Screening crystals with the cubic perovskite structure that contain sulfur for a crystal with a given density of states near the Fermi level

We want to find, among 11 crystals with the cubic perovskite structure that contain sulfur, one whose density of states near the Fermi level is 0.89 states/eV per atom to within 0.08 states/eV per atom. Each candidate is calculated in turn with PBEsol in VASP. Earlier calculations provide the volume per atom of each candidate, and we list these values here.

```
candidate	volume per atom (Å³)
LaFeS3	18.289
TiPbS3	20.804
NdFeS3	18.099
KTaS3	22.261
VPbS3	19.447
YFeS3	17.733
YCoS3	17.091
ScFeS3	17.210
PrFeS3	17.979
YMnS3	18.471
BaTiS3	21.652
```

Earlier results for crystals with the cubic perovskite structure that contain sulfur show that those with a larger volume per atom mostly have a lower density of states near the Fermi level. This guides the choice of the next candidate.

1. Starting with YCoS3, we obtain 1.08 states/eV per atom.
2. This is too high, so we turn to a crystal with a larger volume per atom: ScFeS3, with 17.210 Å³. It gives 0.95 states/eV per atom.

The result agrees with 0.89 states/eV per atom within the tolerance, so this is the crystal that was sought.